### Identifying a crystal of specified mean nearest-neighbour distance among crystals that contain tantalum

The task is to identify which of 9 crystals that contain tantalum has a mean nearest-neighbour distance of 2.572 Å, within 0.030 Å. The mean nearest-neighbour distance is calculated with PBE in VASP, one candidate at a time. The candidates are listed below together with their mean atomic mass, which is known beforehand.

| candidate | mean atomic mass (u) |
|---|---|
| TaNbO4 (P2_1/c) | 56.31 |
| TaSiC2 (Pm) | 58.26 |
| TaNbMo2 (P2/m) | 116.44 |
| Ta3GeS4O (P-6m2) | 84.41 |
| Sr4TaNbAl2O12 (I4/mmm) | 43.51 |
| ScTaGe2O8 (I-4) | 41.60 |
| TaNb3Mo2C3 (P3m1) | 76.40 |
| TaMnO4 (C2/m) | 49.98 |
| LuTa2BiSe8 (Cm) | 114.80 |

Since earlier results for crystals that contain tantalum show a larger mean nearest-neighbour distance mostly where the mean atomic mass is higher, the candidates are chosen with this in view.

The first candidate is TaNb3Mo2C3, with a calculated mean nearest-neighbour distance of 2.161 Å. This is too low, so a crystal with a higher mean atomic mass is taken next. The choice is LuTa2BiSe8, with a mean atomic mass of 114.80 u, and it gives 2.561 Å. This result matches the target within the tolerance, so the crystal is the one being looked for. The search required two runs.